The aim is to find, among 11 crystals of space group Pm, a crystal whose Debye temperature is 337 K to within 10 K. Candidates are calculated one after another using PBEsol in VASP. The mean atomic mass of each candidate is already known and is listed below.

```
candidate   mean atomic mass (u)
ScAlIn2N4                   44.7
In4SeS3                     79.3
AlGa2BP2N2                  33.4
Ga4AsP3                     55.8
Ca2Br3Cl                    59.2
Ca2BrCl3                    44.4
Al2GaInSb4                  90.7
GaAl3As4                    56.3
PdPt2IrSi4                 100.1
ScZnAlSnN4                  39.0
Al4Sb2AsP                   57.2
```

The selection is guided by a trend seen in earlier results for crystals of space group Pm: those with a higher mean atomic mass tend to have a lower Debye temperature.

Calculation begins with ScZnAlSnN4, which gives 497 K. The result is too high, so a crystal with a higher mean atomic mass is taken next: Ca2Br3Cl, with a mean atomic mass of 59.2 u. It gives 194 K. A linear estimate places the target at a mean atomic mass of about 49.7 u. The closest remaining choice, ScAlIn2N4 with 44.7 u, returns 458 K. A straight line through the last two results puts the target at a mean atomic mass of about 51.3 u. Of the remaining candidates, Ga4AsP3 comes closest (55.8 u), and it gives 402 K. Being too high, the last result points to a higher mean atomic mass. Al4Sb2AsP, with 57.2 u, is calculated next and gives 342 K. This is the crystal that was sought, and the search ends here.